We want the mean nearest-neighbour distance of Si3Ge2C5 (P3m1) to be 1.898 Å, give or take 0.002 Å. The setting we change is the biaxial strain in the (0001) plane. Each run is a PBEsol calculation in VASP. Keep the available settings in mind. They are -3, -1.5, 0, +1.5 and +3 %, and nothing in between.

We start at 0 %. The result is 1.910 Å.

With the value too high, we look to what we know: stretching a crystal usually moves its atoms apart. This points to -3 %, which gives 1.883 Å.

Using a straight line through the last two runs, we expect the target near -1.3 %. The closest setting is -1.5 %, and it gives 1.899 Å.

That falls within the tolerance. We are done after three runs.